Calculations at the PET-MAD-S 1.6 level in UPET 0.3.1 are used here to find at which biaxial strain in the (010) plane the density of TiO2 (Pbca) equals 4.15 g/cm³, within 0.01 g/cm³. We can run the calculations at -0.8, 0, +0.8 and +1.6 %, and at no other settings.

Starting at 0 %, the calculation gives 4.12 g/cm³.

At present the value is too low. Physics tells us that stretching a crystal usually lowers its density, so -0.8 % comes next. Its result is 4.15 g/cm³. Being within the tolerance, this result concludes the search.